### Minimum direct gap across crystals that contain nitrogen and choice of a crystal with the wanted value

Which of 13 crystals that contain nitrogen has a minimum direct gap of 3.196 eV, within 0.100 eV? To answer this, the minimum direct gap was calculated for one candidate at a time with LDA in GPAW 26.7.0. For every crystal, the structure entering these calculations had first been relaxed with r2SCAN. The table that follows gives the mean atomic mass of each candidate, known in advance.

| candidate | mean atomic mass (u) |
|---|---|
| P3N5 (Imm2) | 20.4 |
| YAl2GaN4 (C2/m) | 33.6 |
| GaInH6N2F6 (Cm) | 20.8 |
| RbTaN2 (R-3m) | 73.6 |
| AlN (P4_2/mnm) | 20.5 |
| ZnGa2SnN4 (Pm) | 47.4 |
| GeSnN2 (Ima2) | 54.8 |
| ScAlN2 (Pca2_1) | 25.0 |
| YGaIn2N4 (Pm) | 55.5 |
| Y6ScGaN8 (P2/m) | 47.5 |
| ScAl2GaN4 (Pm) | 28.1 |
| CaHfN2 (R-3m) | 61.6 |
| ScAl3N4 (Pm) | 22.7 |

Since, for crystals that contain nitrogen, a higher mean atomic mass has mostly been found together with a smaller minimum direct gap, this trend served as a guide for the choice. First in line is ZnGa2SnN4, yielding 0.299 eV. Since the value is below the target, the next choice is P3N5, whose mean atomic mass is lower at 20.4 u. The result is 3.255 eV. Because this result lies within the tolerance, this crystal is the one sought, identified after two runs.